# Volume per atom of Zn3P2O8 (P2_1/c) as a function of strain along [010] under uniaxial stress

Target: a volume per atom of 12.28 Å³ for Zn3P2O8 (P2_1/c), within 0.01 Å³. Variable: strain along [010] under uniaxial stress. Method: PBEsol in VASP. The calculations can be done at -1, 0, +1 and +2 % and at no other setting.

At 0 %, the first run gives 12.33 Å³. Because stretching a crystal usually gives it more volume and the current value is too high, the next setting to try is -1 %. This yields 12.28 Å³. The tolerance is met. The search stops here.